Using VASP 6.6.1 at the PBE level, we searched for the pressure giving BN (wurtzite) a lattice parameter c of 4.2103 Å, within 0.0010 Å. The settings open to us are limited to 0, 2, 4 and 8 GPa.

A first calculation at 0 GPa yields 4.2253 Å.

At this stage the value is too high. Given that pressure usually shortens the lattice parameters, the next setting is 4 GPa, at 4.2107 Å.

That meets the tolerance, and the search finishes after two runs.